# Finding the biaxial strain in the (001) plane that gives CdSn3O4 (C2/m) the minimum direct gap we want

Which biaxial strain in the (001) plane gives CdSn3O4 (C2/m) a minimum direct gap of 1.120 eV, to within 0.005 eV? We find out by calculating with rev-vdW-DF2 in VASP. The runs are limited to 0, +1.2, +2.4 and +3.6 %, and nothing in between.

Our first try is at 0 %, and it comes out at 1.066 eV. Starting at an end of the range, we get a value that is too low. That leaves one direction to search in. +1.2 % comes next and gives 1.082 eV.

We take a linear estimate through the last two runs: about +4.0 %. The nearest available setting, +3.6 %, gives 1.164 eV. If we draw a straight line through the last two points, it reaches the target near +2.3 %. We run the closest available setting, +2.4 %, and get 1.119 eV. With 1.119 eV at +2.4 %, we meet the target of 1.120 eV and stop.